Finding the pressure that gives ZrHfSe2O2 (Pmm2) a chosen minimum direct gap

For ZrHfSe2O2 (Pmm2), we search for the pressure that brings the minimum direct gap to 1.931 eV, accepting any result within 0.005 eV. All runs use GLLB-SC in GPAW. The crystal structures used here had been relaxed beforehand with PBEsol. Runs are available at 0, 2.5, 5 and 10 GPa and at no other settings.

The first run, at 0 GPa, gives 2.031 eV.

With the first run at a limit of the range and its value too high, the remaining choices all lie on one side. The run at 5 GPa yields 2.011 eV.

The last step went the right way but not far enough, so the next run is at 10 GPa, further on. It gives 1.933 eV.

This is within the tolerance, so the search is complete.